**A crystal with a given gap between filled and empty levels among indium-doped crystals that contain phosphorus**

Search over 9 indium-doped crystals that contain phosphorus for a gap between filled and empty levels of 1.499 eV within 0.060 eV. Method: PBE in VASP 6.6.1, one candidate per run.

From earlier calculations, the candidates have the following distances to the site's neighbours.

\begin{tabular}{lrrr}
\hline
candidate & crystal structure & defect & mean distance to neighbours (Å) \\
\hline
Mg2CdAsP & P3m1 & In-doped, cell of 30 atoms & 2.69 \\
Al2GaP3 & Cm & In-doped, cell of 24 atoms & 2.53 \\
AlGa3AsP3 & Amm2 & In-doped, cell of 32 atoms & 2.56 \\
Al3GaAs3P & R3m & In-doped, cell of 32 atoms & 2.58 \\
LiHgP & R3m & In-doped, +3\% biaxial strain in the (111) plane, cell of 24 atoms & 2.67 \\
Al4AsP3 & R3m & In-doped, cell of 32 atoms & 2.54 \\
Zn2HgSn3P6 & P-4m2 & In-doped, cell of 24 atoms & 2.57 \\
Ga4As3P & P3m1 & In-doped, cell of 32 atoms & 2.58 \\
Ga2BP3 & Pm & In-doped, cell of 24 atoms & 2.45 \\
\hline
\end{tabular}

For indium-doped crystals that contain phosphorus, earlier results link a larger distance to the site's neighbours mostly to a smaller gap between filled and empty levels. The next candidate is picked accordingly.

First: In-doped Al3GaAs3P, giving 1.189 eV. The result is too low. In-doped Al4AsP3, with the smaller distance to the site's neighbours of 2.54 Å, follows and gives 1.397 eV. A linear estimate places the target near a distance to the site's neighbours of 2.52 Å. Of the remaining candidates, In-doped Al2GaP3 (2.53 Å) is closest and yields 1.601 eV. Result: none found. The results so far and the search rule place the wanted distance to the site's neighbours between 2.53 Å and 2.54 Å, but no untried candidate lies in that range. Closest: In-doped Al2GaP3, with 1.601 eV.